Calculations with PBE, carried out in the unnamed plane-wave code, are used to find the strain along [001] under uniaxial stress that brings the volume per atom of Y2Sc2AlIn3N8 (P2) to 12.676 Å³, within 0.010 Å³. Of all possible settings, only -1.5, -0.75, 0, +0.75 and +1.5 % are covered by calculations.

At 0 %, the starting point, the result is 12.643 Å³. So far the result is too low, and stretching a crystal usually gives it more volume. The search therefore moves to +0.75 %, which gives 12.694 Å³. The target of 12.676 Å³ lies between the results for the neighbouring settings 0 % and +0.75 %, but neither result is within the tolerance. The closest is +0.75 %, with 12.694 Å³. A straight line between the two results reaches the target at about +0.49 %.